**Picking a crystal with a given effective electron mass from crystals of space group R3m**

Which of these 13 crystals of space group R3m reaches an effective electron mass of 0.568 mₑ (within 0.050 mₑ)? We check one candidate after another with PBEsol calculations in the unnamed code. For each candidate, the band gap is already known from earlier calculations:

| candidate | band gap (eV) |
|---|---|
| ScAlSb2O6 | 3.10 |
| Ca4In4Sb3As | 0.33 |
| TaCu3SeS3 | 1.77 |
| Y2GaInN4 | 1.02 |
| Zn2Cd5Se6S | 0.56 |
| Ti3CO8 | 2.76 |
| Zn3Hg2S5 | 0.30 |
| AlGa4P5 | 1.44 |
| ZrSn2N4 | 0.99 |
| AlGa4As2P3 | 1.10 |
| AuCSN | 0.96 |
| Al2InB2N5 | 0.97 |
| YInCdO4 | 1.01 |

Among crystals of space group R3m, a larger band gap has mostly gone together with a larger effective electron mass in earlier results, which helps guide the choice here.

First up is Zn2Cd5Se6S, with an effective electron mass of 0.066 mₑ.

Too low, so the next candidate should have a larger band gap. We take TaCu3SeS3 (1.77 eV) and get 1.202 mₑ.

A linear estimate based on the last two results lands at a band gap of about 1.09 eV. The nearest remaining candidate, AlGa4As2P3 (1.10 eV), gives 0.101 mₑ.

From the last two results, a straight line suggests a band gap of about 1.38 eV. Among the remaining crystals, AlGa4P5 with 1.44 eV is closest. It gives 0.393 mₑ.

The search ends here. From the numbers so far and the rule guiding the search, the crystal we want needs a band gap somewhere between 1.44 eV and 1.77 eV. None of the candidates still untested falls in that range, so we are stopping. The best we saw was AlGa4P5, with 0.393 mₑ.